The aim is to find, among 12 crystals of three elements, one whose Debye temperature comes to 315.65 K, within 20.00 K. I ran MACE-MPA-0 in MACE 0.3.16 for one candidate at a time.

The table below gives the known mean atomic mass of every candidate.

| candidate | structure | mean atomic mass (u) |
|---|---|---|
| Ca4As2Se | P-6m2 | 55.59 |
| Fe3Co3Pt2 | Pmmm | 91.81 |
| MgSiAs2 | P3m1 | 50.56 |
| KCrS2 | R-3m | 38.80 |
| Ni2GeP | P-6m2 | 55.25 |
| TiPt7Si8 | Pm | 102.38 |
| TaAl4W | Imma | 78.79 |
| ScFeO3 | R32 | 29.76 |
| TiFe3B4 | Pm | 32.33 |
| CoCuTe4 | P2_1/c | 105.48 |
| AgInTe2 | P-4m2 | 119.47 |
| Zn3Al6In | P1 | 47.29 |

Among crystals of three elements, the earlier calculations mostly pair a higher mean atomic mass with a lower Debye temperature. I applied this rule only to crystals of three elements when choosing the next candidate. First I calculated CoCuTe4 and got 262.06 K. Too low. I picked Fe3Co3Pt2 next, with a lower mean atomic mass of 91.81 u, and obtained 374.82 K. A linear estimate from the last two results points to a mean atomic mass of about 98.98 u. Among those left, TiPt7Si8 with 102.38 u comes closest, and its result was 321.72 K. Since this result is within the tolerance, I stopped here. This is the crystal the search was for.